For BeO (P4_2/mnm), we look for the thickness of a film with (001) faces that brings the minimum direct gap to 5.522 eV, allowing a tolerance of 0.007 eV. Each run is a PBEsol calculation in Quantum ESPRESSO 7.5. For this question, results are available only for 5.4, 8.1, 10.8 and 13.4 Å.

The first run, at 5.4 Å, gives 5.373 eV. Since the first run sat at an extreme setting and gave too low a value, only one direction is left to search. The next run used 10.8 Å. It gave 5.507 eV. We moved in the right direction but did not go far enough. The next run is at 13.4 Å, further on, and gives 5.525 eV. With this, the target of 5.522 eV is met within the tolerance, and we stop.